A crystal with the wanted band gap among crystals of space group P-43m

We search 11 crystals of space group P-43m for one with a band gap of 2.817 eV, give or take 0.070 eV, running LDA in Elk for one candidate at a time. Before these calculations, another method, PBEsol, relaxes the crystal structures. Each candidate comes with a known mean atomic mass, as follows:

| candidate | mean atomic mass (u) |
|---|---|
| TaCu3S4 | 62.48 |
| Al4Sb3P | 63.02 |
| Cd4Se3S | 89.83 |
| Al4Sb3As | 68.52 |
| AlIn3Sb4 | 107.31 |
| Si5Sn3 | 62.07 |
| Zn4SeS3 | 54.58 |
| GaIn3Sb4 | 112.65 |
| GaIn3P4 | 67.26 |
| Zn4Te3Se | 90.41 |
| Na3CaYS4 | 36.24 |

Among crystals of space group P-43m, a higher mean atomic mass mostly goes with a smaller band gap, according to earlier results. The search uses this to pick candidates.

1. First candidate: GaIn3P4. Its band gap comes out at 0.651 eV.
2. The result lies below the target. Next is Na3CaYS4, whose mean atomic mass is lower (36.24 u), and it yields 2.847 eV.

That settles it. This crystal is the one sought, found after two runs.